SnPb3S4 (Cmmm): the pressure that gives the wanted lattice parameter c

The aim is a lattice parameter c of 4.10 Å for SnPb3S4 (Cmmm), within 0.01 Å. The pressure required is searched for with PBEsol in VASP. Calculations are available for 0, 2, 4 and 6 GPa only.

Starting at 6 GPa, a value of 4.03 Å is obtained.

The result is too low, and pressure usually shortens the lattice parameters. The next setting is therefore 2 GPa, for which 4.10 Å is obtained. The target of 4.10 Å is met within the tolerance, and the search is stopped.